We look for the biaxial strain in the (0001) plane at which MgNi2Te3 (P6_322) has a volume per atom of 20.638 Å³, within 0.020 Å³. The runs use r2SCAN in VASP 6.6.1. We can only run the calculations at -1.6, -0.8, 0, +0.8 and +1.6 %.

The first run, at 0 %, gives 20.866 Å³. Because stretching a crystal usually gives it more volume, a result that is too high calls for a move toward -1.6 %. That run gives 20.643 Å³. This is within the tolerance, so the search ends.